Worked exercise: using PBE in VASP, determine the biaxial strain in the (111) plane for which the density of Ba2LiOsO6 (Fm-3m) equals 6.911 g/cm³ to within 0.010 g/cm³. Runs are available at -0.75, 0, +0.75 and +1.5 % only, so the answer must be sought among these settings.

At 0 % the calculation gives 6.841 g/cm³.

It is known that stretching a crystal usually lowers its density. With the present result too low, that points us towards -0.75 %, and the calculation there gives 6.916 g/cm³. That result is close enough to the target of 6.911 g/cm³, and the search ends after two runs.